Let's find, for LaScO3 (Pnma), the strain along [100] under uniaxial stress at which the volume per atom is 13.145 Å³, allowing 0.010 Å³ either way. The calculations are done with PBEsol in the unnamed plane-wave code. Here the choice is fixed in advance: a run is possible at 0, +1.5, +3 and +4.5 % and at no other setting.

We start at 0 % and get 13.065 Å³.

So far the result is too low. We know that stretching a crystal usually gives it more volume. That points us to +1.5 %, which comes out at 13.146 Å³.

Close enough to 13.145 Å³, and the search ends after two runs.